At what share of Te replaced by S is the bulk modulus of HgTe (zinc blende) equal to 49.4 GPa, within 0.8 GPa? We answer with Stillinger-Weber runs in LAMMPS 22 Jul 2025. The search is restricted to 0, 25, 50, 75 and 100 %, since no other settings can be run.

At 50 %, the first run gives 51.1 GPa. Too high. A single run does not tell the direction, so we try 75 % as well and get 60.5 GPa.

The last step led away from the target. At 25 %, the other side, the result is 47.3 GPa. Result: no setting found. The neighbours 25 % and 50 % bracket 49.4 GPa, both outside the tolerance, and 50 % comes closer, at 51.1 GPa. Interpolating linearly, 49.4 GPa would be reached at about 39 %.

The following table summarizes every run described above, in order.

| share replaced (%) | bulk modulus (GPa) |
|---|---|
| 50 | 51.1 |
| 75 | 60.5 |
| 25 | 47.3 |